## Screening crystals of space group Cm by volume per atom

There are 12 crystals of space group Cm to choose from, and the one wanted has a volume per atom of 27.55 Å³, to within 0.50 Å³. Its volume per atom is found by calculations with PBE+D3(BJ) in VASP, done for one candidate after another. The mean atomic mass of each candidate is already known and is listed in the table below.

```
candidate     mean atomic mass (u)
TaMo2SeS5                       68
GeSnBiSb3Te8                   128
BSb2AsP2                        65
ScSbTe2S                        91
W4TeS7                          91
Mo3Te2Se3S                      90
GaB3Sb2N2                       47
Bi4Te5Se                       155
Sc2Sb2Te3S3                     81
Cd2AsPTe6                      110
BiSbS3                          85
Ga3TeSe2                        82
```

Among crystals of space group Cm, a higher mean atomic mass has mostly been found together with a larger volume per atom in earlier results, so this helped decide which candidate to try next.

1. The first candidate is Bi4Te5Se, and its volume per atom comes out as 31.84 Å³.
2. This is too high, so the next candidate has a lower mean atomic mass: Cd2AsPTe6, with 110 u. It gives 30.49 Å³.
3. The value is too high. The next choice is therefore ScSbTe2S, which has a lower mean atomic mass of 91 u, and its result is 27.25 Å³.

The result is within the tolerance, which means this crystal is the answer, found after three runs.